Setting the uniaxial stress of Al3CoAu (P3m1) by strain along [0001] under uniaxial stress

The goal is the strain along [0001] under uniaxial stress at which Al3CoAu (P3m1) has a uniaxial stress of −4.6 GPa, to within 0.4 GPa. Each run uses MACE-MPA-0 in MACE 0.3.16. Calculations can be done for -2, -1, +1 and +2 % and for no other setting.

We start at −1 % and get −2.3 GPa.

So far the result is too high. We know that more stretching needs more tensile stress. That points to −2 %, which gives −4.9 GPa.

The target is −4.6 GPa, and this result lies within the tolerance. We stop here.

The exact value −4.6 GPa would fall at roughly −1.88 %, by interpolation between runs.